At which biaxial strain in the (001) plane does Ge4TeSeS2 (Pm) have a density of 4.987 g/cm³? A deviation of up to 0.010 g/cm³ is accepted. The search uses rev-vdW-DF2 calculations run in Quantum ESPRESSO 7.5. Calculations can be performed at -1, 0, +1 and +2 % and at no other setting.

Run 1: +1 %. Result: 4.847 g/cm³.

The last result was too low. It follows from physics that stretching a crystal usually lowers its density. The search accordingly proceeds to -1 %. The run gives 4.991 g/cm³. At -1 % the value is 4.991 g/cm³. This is close enough to 4.987 g/cm³. In total, two runs were made.